Target: a strain normal to the plane of 1.454 % ± 0.200 % for ZnS (P6_3mc). Runs with Stillinger-Weber in LAMMPS vary the biaxial strain in the (0001) plane until the target is met. Runs are possible only at -1.6, -0.8, +0.8 and +1.6 %.

We start at -0.8 % and get 0.918 %. The value so far is too low. Since a crystal that is stretched in a plane usually gets thinner across it, the next run uses -1.6 %. It gives 1.927 %. The target, 1.454 %, falls between two neighbouring settings, -1.6 % and -0.8 %. Neither result lies within the tolerance, so no setting fits. -1.6 % comes nearest with 1.927 %. By linear interpolation, the target corresponds to about -1.22 %.